Among 12 sheets that contain bromine, a crystal with an in-plane Young's modulus of 57.35 N/m ± 2.00 N/m is sought. Candidates are calculated one after another using GPAW at the PBEsol level. The following values of mean nearest-neighbour distance were taken from earlier calculations on the candidates.

| candidate | mean nearest-neighbour distance (Å) |
|---|---|
| NiBrCl | 2.4140 |
| CrGaS2Br2 | 2.4350 |
| SrIBr | 3.1178 |
| ZnGeBr6 | 2.5042 |
| Zn2PBr | 2.3496 |
| GeIBr | 2.8601 |
| Mg2IBr3 | 2.6548 |
| CdBr2 | 2.7672 |
| ZnCdBr4 | 2.6402 |
| GeSnPBr | 2.5745 |
| PbIBr | 3.0888 |
| InBiPBr | 2.8051 |

Among sheets that contain bromine, a larger mean nearest-neighbour distance has mostly been found together with a lower in-plane Young's modulus in earlier results, and the search is guided accordingly. ZnCdBr4 was calculated first and yielded 30.30 N/m. As the last result is too low, Zn2PBr, with a smaller mean nearest-neighbour distance (2.3496 Å), was calculated next and gave 57.21 N/m. This is within the tolerance of the target, so this crystal is the one sought, and the search was ended after two runs.